Using PBEsol in VASP, we look for the share of Se replaced by S that gives NbMoSe4 (single layer) a lattice parameter b of 5.7515 Å, within 0.0100 Å. Calculations are available only at the following settings: 0, 25, 50, 75 and 100 %.

We begin at 75 % and obtain 5.6559 Å. That lies below the target, but from one point we cannot yet tell the direction. A second run at 100 % gives 5.6072 Å. A straight line through the last two runs reaches the target at about 26 %. The nearest setting available is 25 %, which gives 5.7575 Å. With 5.7575 Å at 25 % the target is met, and the search ends after three runs.